The question here is at which share of Se replaced by S the formation energy of PtSnSe4 (single layer) reaches −0.3994 eV/atom, within 0.0060 eV/atom. We answer it with calculations using PBEsol in GPAW. Keep in mind that runs exist for 0, 25, 50, 75 and 100 % only.

We start at 25 %, which gives −0.3883 eV/atom.

Too high. Since one point says nothing about the direction, we make a second run at 0 %, which gives −0.3658 eV/atom.

This step took us away from the target, so we go to the other side, to 75 %. The result is −0.4298 eV/atom.

A straight line through the two latest points meets the target at roughly 39 %, so the next run is at the nearest available setting, 50 %. It yields −0.4166 eV/atom.

The target of −0.3994 eV/atom lies between the results for 25 % and 50 %, two neighbouring settings, and neither comes close enough. The best available is 25 % at −0.3883 eV/atom. Interpolating linearly between them puts the target at roughly 35 %.